**Search over biaxial strain in the (100) plane for a target mean nearest-neighbour distance of GaCuSe2 (Pmn2_1)**

For GaCuSe2 (Pmn2_1), the biaxial strain in the (100) plane is sought at which the mean nearest-neighbour distance equals 2.3697 Å to within 0.0010 Å. The runs were made in GPAW 26.7.0 with LDA. For this question, results can be obtained at -1, 0, +1 and +2 % only.

A first run was made at 0 %, giving 2.3499 Å. The result so far is too low. Given that stretching a crystal usually moves its atoms apart, the appropriate next setting is +1 %, and the value obtained with it is 2.3593 Å. A straight line through the last two runs reaches the target at about +2.1 %. The nearest available setting, +2 %, was run next and gave 2.3694 Å. The tolerance is met, so the search is ended here.